Target: a density of 5.423 g/cm³ for Zn3AlGaO6 (R3m), within 0.007 g/cm³. To get there, the strain along [0001] under uniaxial stress is changed and each run is calculated in VASP with PBEsol. Calculations are limited to -3, -1.5, 0, +1.5 and +3 %.

First run at +1.5 %: 5.364 g/cm³. Stretching a crystal usually lowers its density. With the value too low, that points to 0 % as the next setting. Result: 5.402 g/cm³. On a linear estimate the target lies at about -0.8 %. The closest setting that can be run is -1.5 %: 5.437 g/cm³. Between -1.5 % and 0 % the result passes 5.423 g/cm³, yet both miss the tolerance. There is no setting in between. Best available: -1.5 %, giving 5.437 g/cm³. By a straight line between the two, the target would be reached at roughly -0.9 %.